**Strain along [100] under uniaxial stress as a handle on the volume per atom of BaZnSO (Cmcm)**

For BaZnSO (Cmcm), the task is to tune the strain along [100] under uniaxial stress until the volume per atom is 19.44 Å³ to within 0.01 Å³. The calculations were done with r2SCAN in VASP. For reference, the setup only allows runs at -3, -2, -1 and 0 %.

Starting at 0 %, the result is 19.53 Å³. The value so far is too high. Since stretching a crystal usually gives it more volume, the next setting to try is −1 %, which gave 19.45 Å³. Good enough, as it's inside the tolerance, and the search ends there.